Calculations at the AM05 level with VASP were used to find the share of Si replaced by Ge for which the density of Si (diamond) equals 5.03 g/cm³ to within 0.06 g/cm³. Runs can be performed only at the settings 0, 12.5, 62.5, 87.5 and 100 %, and no intermediate values are accessible.

A first run at 12.5 % gave 2.74 g/cm³. The first result is below the target, so a second point at 87.5 % was calculated to find the direction of change. A value of 4.89 g/cm³ was obtained.

The last step went in the right direction but not far enough, so 100 % was tried next. It gave 5.19 g/cm³. Although the target of 5.03 g/cm³ is bracketed by the results for the neighbouring settings 87.5 % and 100 %, both deviate from it by more than the tolerance. The best agreement is found for 87.5 %, with 4.89 g/cm³. By linear interpolation, the target would be reached at roughly 93 %.